**Adjustment of the biaxial strain in the (0001) plane for a chosen c-axis Drude plasma energy of Ru (hcp)**

At what biaxial strain in the (0001) plane does the c-axis Drude plasma energy of Ru (hcp) come to 9.96 eV, within 0.02 eV? Calculations with r2SCAN in the unnamed code provide the answer. Only a fixed set of settings could be run, namely -3, -2, -1 and 0 %.

At 0 %, the first calculation yielded 9.64 eV.
Since the first result, taken at the outermost setting, was too low, only one direction was left to explore. The next run used -1 % and returned 9.78 eV.
From a straight line through the previous two runs, I estimated about -2.3 %. The nearest setting available was -2 %, where the value came out as 9.96 eV.
The result meets the target of 9.96 eV within the tolerance, which ended the search after three runs.

All of the calculations discussed above are summarised in the following table in order of execution.

| strain (%) | c-axis Drude plasma energy (eV) |
|---|---|
| 0 | 9.64 |
| -1 | 9.78 |
| -2 | 9.96 |